### The mean nearest-neighbour distance of AlGa2As3 (Imm2) as a function of strain along [010] under uniaxial stress

At which strain along [010] under uniaxial stress does the mean nearest-neighbour distance of AlGa2As3 (Imm2) reach 2.4704 Å, within 0.0005 Å? I answer this question with calculations using PBE+D3 in CP2K. The available data are limited to the settings -0.8, 0, +0.8 and +1.6 %.

The first run, at -0.8 %, gives 2.4623 Å. The search has so far produced a value that is too low. As stretching a crystal usually moves its atoms apart, the setting to try next is 0 %. Its result is 2.4675 Å. A straight line through the last two runs reaches the target at about +0.45 %. The nearest available setting is +0.8 %, and there I obtain 2.4706 Å. The result falls within the tolerance, and three runs were enough to reach it.